At what share of Si replaced by Ge does Pd3PtSi4 (Cmc2_1) reach a bulk modulus of 151.11 GPa, within 1.00 GPa? Calculations with PET-OMat-S in UPET 0.3.1 can answer that, as follows. The set of settings is fixed at 0, 25, 50, 87.5 and 100 %, and runs outside that set are not possible.

I started at 50 %, which gives 137.59 GPa. The value is below the target. With only one point the direction is unknown, so I tried 100 % next, which gives 126.69 GPa. That step went the wrong way. On the other side, at 25 %, the calculation gives 143.60 GPa. The change was in the right direction, only too small. Continuing to 0 % gives 151.38 GPa. That is within tolerance of the target, so the search stops here.